**Search over strain along [111] under uniaxial stress for a chosen maximum zone-centre phonon frequency without LO shift of GaAs (zinc blende)**

The aim was to find the strain along [111] under uniaxial stress at which the maximum zone-centre phonon frequency without LO shift of GaAs (zinc blende) reached 257.55 cm⁻¹, within 0.90 cm⁻¹. Calculations with revPBE in GPAW 26.7.0 were used. Runs were possible only at -4.5, -3, -1.5 and 0 %.

The first run, at −3 %, gave 263.94 cm⁻¹.
Too high, but one point did not fix the direction. A second run at 0 % gave 251.34 cm⁻¹.
A straight line through the last two runs reached the target at about −1.5 %. The nearest available setting, −1.5 %, gave 258.09 cm⁻¹.
As this lay within the tolerance, the search stopped here, having used three runs.